From 10 lead vacancies in crystals that contain sulfur, a crystal is to be identified whose defect formation energy is 2.24 eV, within 0.04 eV. The defect formation energy is obtained one candidate at a time from PBEsol calculations in VASP.

For each candidate, the outward shift of the neighbours has already been calculated. The values are as follows.

| candidate | crystal structure | defect | mean outward shift of neighbours (Å) |
|---|---|---|---|
| MgPb3S4 | R-3m | Pb vacancy (site 1 of 2), cell of 31 atoms | 0.069 |
| PbSnS2 | Amm2 | Pb vacancy, cell of 23 atoms | 0.059 |
| Li2GePbS4 | I-42m | Pb vacancy, cell of 31 atoms | 0.087 |
| Sn2Pb3Se2S3 | R3m | Pb vacancy (site 2 of 3), cell of 29 atoms | 0.147 |
| SnPb4TeS4 | Cm | Pb vacancy (site 1 of 4), cell of 29 atoms | 0.054 |
| PbS | rock salt | Pb vacancy, cell of 31 atoms | 0.054 |
| Pd3Pb2S2 | R-3m | Pb vacancy (8-fold site), cell of 27 atoms | 0.001 |
| PbS2 | I4/mcm | Pb vacancy, cell of 23 atoms | 0.025 |
| Ni3Pb2S2 | R-3m | Pb vacancy (6-fold site), cell of 27 atoms | 0.076 |
| Pb3SeS2 | P-3m1 | Pb vacancy (next to 3 S and 3 Se), cell of 23 atoms | 0.078 |

The choice is guided by earlier results for lead vacancies in crystals that contain sulfur: where the outward shift of the neighbours is larger, the defect formation energy is mostly higher as well.

Starting with the Pb vacancy in PbS2, the calculated defect formation energy is 0.65 eV.

To raise the result, the search moves to a larger outward shift of the neighbours: the Pb vacancy in Li2GePbS4, with 0.087 Å, gives 3.54 eV.

The last two results, joined by a straight line, point to an outward shift of the neighbours of about 0.059 Å. The nearest candidate left is the Pb vacancy in PbSnS2 (0.059 Å), which gives 1.95 eV.

A straight line through the last two results puts the target at an outward shift of the neighbours of about 0.064 Å. Of the crystals left, the Pb vacancy in MgPb3S4 comes nearest, with 0.069 Å. It gives 2.25 eV.

The target is reached with the Pb vacancy in MgPb3S4, whose result is 2.25 eV. This required four runs.